For Sr2TaBiO6 (Amm2), the biaxial strain in the (010) plane is sought at which the strain normal to the plane equals 1.8 % to within 0.2 %. Each run uses WC in SIESTA. Calculations are available only at -2, -1, +1 and +2 %.

The search begins at +2 %, with a result of -1.6 %. The value so far is too low. Since a crystal that is stretched in a plane usually gets thinner across it, the next setting is +1 %, which gives -0.8 %.

A straight line through the two latest runs meets the target at roughly -2.2 %. The next run is therefore at -2 %, the nearest available setting, giving 1.9 %. The result lies within the tolerance, so the search stops here.